A search over pressure for a given c-axis Drude plasma energy in MgB2 (P6/mmm)

We want to find the pressure at which MgB2 (P6/mmm) has a c-axis Drude plasma energy of 7.28 eV, within 0.04 eV. The runs are done with LDA, using VASP 6.6.1. We should keep in mind that runs can only be made at the following settings: 0, 5, 10 and 20 GPa.

The first run, at 0 GPa, gives 6.89 eV. The first run used a setting at one end of the available range, and its value came out too low. Only settings on one side remain, so the next run uses 10 GPa. It gives 7.30 eV. With this the target of 7.28 eV is reached within the tolerance, and the search ends after two runs.